The task is to identify which of 12 crystals that contain gallium reaches a band gap of 0.58 eV within 0.10 eV. Calculations with PBE+D4 in CP2K treat one candidate at a time. The crystal structures used in these calculations had previously been relaxed with PBEsol.

The following table gives the known mean atomic mass of every candidate.

```
candidate	mean atomic mass (u)
Ga2O3 (R-3c)	37.5
BaGa4 (I4/mmm)	83.2
ZnGa2S4 (I-4)	47.6
SrCaGa8 (Cmmm)	68.5
GaP (zinc blende)	50.3
AlGa2P3 (I-4m2)	43.2
Al2Ga2As3P (Cm)	56.1
Al5Ga2InSb2As6 (Pm)	67.6
AlGaCu2O4 (P-31m)	36.0
AlGaIn3N5 (Cm)	51.1
GaAl3N4 (P3m1)	25.8
AlGa3As3P (R3m)	61.5
```

Within crystals that contain gallium, earlier results link a higher mean atomic mass to a smaller value of band gap in most cases. The candidates are chosen accordingly.

The first candidate is GaAl3N4, with a band gap of 3.44 eV. Too high a value calls for a higher mean atomic mass, so SrCaGa8 (68.5 u) follows. It gives 0.00 eV. A straight line through the previous two results reaches the target at a mean atomic mass of about 61.3 u. Calculating AlGa3As3P, the closest remaining candidate at 61.5 u, gives 0.95 eV. The last two results, joined by a straight line, point to a mean atomic mass of about 64.2 u. Al5Ga2InSb2As6, with 67.6 u, is the closest remaining candidate and gives 0.60 eV. This crystal matches the target 0.58 eV, so the search stops here after four runs.